Determination of the pressure at which RuSi (P2_13) attains a target change in volume per atom

The pressure at which the change in volume per atom of RuSi (P2_13) reaches -2.2 %, within 0.1 %, was sought by calculations at the PET-OMat-S level with UPET. No runs can be carried out except at 1.5, 3, 4.5 and 6 GPa.

Initially, 1.5 GPa was used, and -0.8 % was obtained. A value above the target was obtained in the first run, which used a setting at one end of the range. The search is therefore continued on the one remaining side, with 4.5 GPa. The result is -2.2 %. This lies within the tolerance, and the search is ended.